The aim here is to find the pressure at which the effective hole mass of La2HfPbO6 (R-3) reaches 0.916 mₑ, to within 0.007 mₑ. This was done with calculations using vdW-DF-cx in SIESTA. The crystal structures had already been relaxed with PBE before these calculations were done. Because the available runs cover just 0, 2, 4 and 8 GPa, the question can only be answered to the resolution of these settings.

Starting at 4 GPa gives a value of 0.864 mₑ.
This is too low, and one run does not show which way to go, so a second run was made at 0 GPa. It gives 0.938 mₑ.
The last two runs, joined by a straight line, point to about 1.2 GPa. At 2 GPa, the closest setting to that, the value is 0.901 mₑ.
None of the available settings met the tolerance. The target, 0.916 mₑ, lies between the results for 0 GPa and 2 GPa, two neighbouring settings, and 2 GPa comes closest with 0.901 mₑ. Drawing a straight line between the two results gives an estimate of about 1.2 GPa for the target.